Which of the crystals that contain manganese has the wanted maximum atomic spin moment

We want a crystal with a maximum atomic spin moment of 2.5 μB, to within 0.1 μB, from a list of 11 crystals that contain manganese. The calculations, with PBE in VASP 6.6.1, go one candidate at a time.

For each of the candidates, the density of states near the Fermi level is known from previous calculations:

| candidate | DOS within 0.2 eV of the Fermi level (states/eV per atom) |
|---|---|
| MnInNi2 (Heusler) | 0.69 |
| Mn6AlBSb (P-6) | 0.99 |
| BaMnPbBi (Imm2) | 0.64 |
| Mn6SnBi (P-6m2) | 0.85 |
| VMnB2O6 (R-3) | 0.43 |
| MnCo3 (Pmmm) | 1.56 |
| Mn7Co (Pmmm) | 1.21 |
| Mn3Al (Fm-3m) | 1.34 |
| CaMnSO (Pmmm) | 0.35 |
| NbMnN (I4_1md) | 0.69 |
| MnZnTeSe (P3m1) | 0.36 |

In earlier results for crystals that contain manganese, the density of states near the Fermi level and the maximum atomic spin moment have mostly moved in opposite directions, so that a higher density of states near the Fermi level meant a smaller maximum atomic spin moment. The search follows this trend.

We start with BaMnPbBi. Its maximum atomic spin moment is 3.8 μB. The last result lies above the target, which calls for a higher density of states near the Fermi level. The candidate Mn7Co, at 1.21 states/eV per atom, yields 2.0 μB. Following a straight line through the latest pair of results gives a density of states near the Fermi level of about 1.05 states/eV per atom. At 0.99 states/eV per atom, Mn6AlBSb is the closest candidate left, and it gives 2.5 μB. Mn6AlBSb meets the target with 2.5 μB, after three runs.